### Thickness of a hydrogen-capped film with (111) faces as a control on the electron affinity of Si (diamond)

At which thickness of a hydrogen-capped film with (111) faces does the electron affinity of Si (diamond) come to 3.570 eV, within 0.020 eV? Calculations with PBEsol in GPAW are used to answer this. Runs are possible at 6.3, 9.4, 12.5 and 15.7 Å only, so the answer has to be one of these settings.

Starting at 9.4 Å, the calculation gives 3.778 eV. The result lies above the target. To find out which way to move, the next run is made at 6.3 Å, which gives 3.572 eV. Here the target of 3.570 eV is met within the tolerance, after two runs in total.